### Search over pressure for the target effective electron mass of La2HfPbO6 (R-3)

The aim here is to find the pressure at which La2HfPbO6 (R-3) has an effective electron mass of 1.3 mₑ, to within 0.1 mₑ. The runs were done with PBE in VASP 6.6.1. Calculations are available only at the following settings: 0, 2, 4 and 8 GPa.

The search begins at 4 GPa, which gives 1.7 mₑ. That is too high, and one run alone does not show which way to move, so a second run was made at 0 GPa. It gives 2.1 mₑ.

From the last two runs, a linear estimate places the target at about 8.0 GPa. At 8 GPa, the closest available setting, the result is 1.4 mₑ. The search is finished: the result lies within the tolerance, reached in three runs.